**The minimum direct gap across crystals that contain zinc and the search for a target value**

Among 13 crystals that contain zinc, we look for a minimum direct gap of 4.627 eV, within 0.100 eV, and run HSE06 in VASP 6.6.1 on one candidate at a time.

From earlier calculations, the volume per atom of each candidate is known:

<table>
<tr><th>candidate</th><th>volume per atom (Å³)</th></tr>
<tr><td>Zn2SnO4 (Cmmm)</td><td>11.80</td></tr>
<tr><td>ZnGeP2 (I-42d)</td><td>20.09</td></tr>
<tr><td>ZnBeS2 (I-42d)</td><td>16.86</td></tr>
<tr><td>Mg4ZnHgAs4 (P3m1)</td><td>20.88</td></tr>
<tr><td>ZnBeO2 (I-42d)</td><td>9.04</td></tr>
<tr><td>ZnGeO3 (R-3)</td><td>9.92</td></tr>
<tr><td>TiZnO3 (I4/mcm)</td><td>10.36</td></tr>
<tr><td>ZnAlAsSe (R3m)</td><td>22.94</td></tr>
<tr><td>ZnSnPbSe3 (P3m1)</td><td>32.85</td></tr>
<tr><td>MgZnS2 (R-3m)</td><td>23.02</td></tr>
<tr><td>ZnSnP2 (I-42d)</td><td>22.75</td></tr>
<tr><td>ZnBeSe2 (I-42d)</td><td>19.85</td></tr>
<tr><td>ZnHgS2 (R3m)</td><td>22.84</td></tr>
</table>

Earlier results for crystals that contain zinc show that those with a larger volume per atom mostly have a smaller minimum direct gap. This guides the choice of candidates. For ZnGeP2, the first candidate, we obtain a minimum direct gap of 2.093 eV. Too low. The next candidate, ZnBeO2, has a smaller volume per atom (9.04 Å³) and yields 4.569 eV. The search therefore ends with this crystal after two runs.